**Setting the uniaxial stress of BaTiO3 (cubic perovskite) through the choice of strain along [001] under uniaxial stress**

The task is to find the strain along [001] under uniaxial stress that puts the uniaxial stress of BaTiO3 (cubic perovskite) at -1.37 GPa, with a tolerance of 0.30 GPa. We calculate with rigid-ion Morse, using LAMMPS 22 Jul 2025. The available settings are -2, -1, +1 and +2 %. There are no runs at any other setting.

Starting point: +1 %, which gives 1.27 GPa.

Current value: too high. The physics says that more stretching needs more tensile stress, so the next setting is -2 %, and it yields -2.87 GPa.

A straight line through the last two runs reaches the target at about -0.9 %. The nearest available setting is -1 %, which gives -1.38 GPa.

That is close enough to -1.37 GPa, within the tolerance, so the search ends after three runs.